The question is which of 10 crystals of the CdI2 type reaches a band gap of 2.3 eV to within 0.1 eV. Candidates are calculated one after another with HSE06+D3(BJ) in VASP 6.6.1. The structures used here come from an earlier relaxation carried out with r2SCAN+D3(BJ). Below is the known mean atomic mass of every candidate.

| candidate | mean atomic mass (u) |
|---|---|
| TaS2 | 81.7 |
| PtO2 | 75.7 |
| TiSe2 | 68.6 |
| PtSe2 | 117.7 |
| NiO2 | 30.2 |
| PtS2 | 86.4 |
| TiTe2 | 101.0 |
| SiS2 | 30.7 |
| SiO2 | 20.0 |
| VSe2 | 69.6 |

Within crystals of the CdI2 type, the mean atomic mass and the band gap have so far tended to move in opposite directions, those with a higher mean atomic mass mostly having a smaller band gap. This informs the selection.

The calculation of PtS2, as first candidate, yields 1.1 eV. Since the value lies below the target, VSe2 is chosen for its lower mean atomic mass of 69.6 u. Its result is 0.0 eV. Against the rule of thumb, VSe2 lies further from the target than before. The mean atomic mass evidently does not decide the matter alone, and the search goes on. Since the value lies below the target, SiS2 is chosen for its lower mean atomic mass of 30.7 u. Its result is 2.2 eV. This is the crystal that was sought, and the search ends.